The task is to find a crystal with a band gap of 1.187 eV among 14 crystals that contain indium. A result within 0.100 eV counts. We run PBE in Quantum ESPRESSO 7.5, one candidate at a time. The crystal structures were relaxed beforehand, with r2SCAN. We already know the mean atomic mass for every candidate. Here it is:

```json
[
  {"candidate": "AlIn (P4/mmm)", "mean atomic mass (u)": 70.90},
  {"candidate": "In2O3 (R-3)", "mean atomic mass (u)": 55.53},
  {"candidate": "InB5N6 (Cm)", "mean atomic mass (u)": 21.08},
  {"candidate": "AlIn2Sb3 (Imm2)", "mean atomic mass (u)": 103.65},
  {"candidate": "InCuO (P4_322)", "mean atomic mass (u)": 64.79},
  {"candidate": "AlIn2P3 (Imm2)", "mean atomic mass (u)": 58.26},
  {"candidate": "In2BN3 (P6_3mc)", "mean atomic mass (u)": 47.08},
  {"candidate": "In8Cu2AgAu (P422)", "mean atomic mass (u)": 112.54},
  {"candidate": "Al5InN6 (Cm)", "mean atomic mass (u)": 27.81},
  {"candidate": "AlIn3 (I4/mmm)", "mean atomic mass (u)": 92.86},
  {"candidate": "InTlSe2 (I4/mcm)", "mean atomic mass (u)": 119.29},
  {"candidate": "InN (rock salt)", "mean atomic mass (u)": 64.41},
  {"candidate": "Al3InO6 (Cm)", "mean atomic mass (u)": 29.18},
  {"candidate": "In4CuAg (I422)", "mean atomic mass (u)": 105.12}
]
```

We can use a trend seen in crystals that contain indium. Those with a higher mean atomic mass mostly have a smaller band gap.

We begin with In4CuAg. Its calculated band gap is 0.000 eV. With the result below the target, the search moved to AlIn, whose mean atomic mass is lower at 70.90 u, and obtained 0.000 eV. To bring the value up, the next candidate has a lower mean atomic mass: Al3InO6 (29.18 u). The result is 3.315 eV. A linear estimate gives a mean atomic mass of about 55.96 u. We choose In2O3, whose mean atomic mass of 55.53 u is the closest remaining. The calculation gives 1.234 eV. We have found the crystal we were looking for. The search is over.